The aim is to find the biaxial strain in the (001) plane that brings the in-plane stress of FeN (zinc blende) to -3.51 GPa, within a tolerance of 0.40 GPa. The calculations are carried out with PBEsol in VASP. Calculations could be carried out only at the following settings: -2.4, -1.2, +1.2 and +2.4 %.

The series began at +1.2 %, with a result of 2.96 GPa. Since the value so far is too high and more stretching needs more tensile stress, the search continued with -1.2 %. This run gave -2.52 GPa. The direction was correct but the step too small. Continuing to -2.4 % gave -4.72 GPa. No available setting gives a result within the tolerance. The two settings on either side of the target of -3.51 GPa are -2.4 % and -1.2 %, and the closer of them is -1.2 %, which gave -2.52 GPa. Linear interpolation between their results indicates a setting of about -1.7 %.